I looked for the pressure that brings the change in volume per atom of CaCu2O2 (I4_1/amd) to -14.016 %, within 0.500 %, using PBE in VASP and trying one setting after another. The settings open to us are 5, 10, 15 and 20 GPa, and no other values can be run.

To begin with I tried 5 GPa, which gave -6.186 %.

Since the starting run sat at the extreme end of the range and its result was already too high, the search could only move the other way. I tried 15 GPa next and got -14.171 %.

Since this lies within the tolerance, the search was complete after two runs.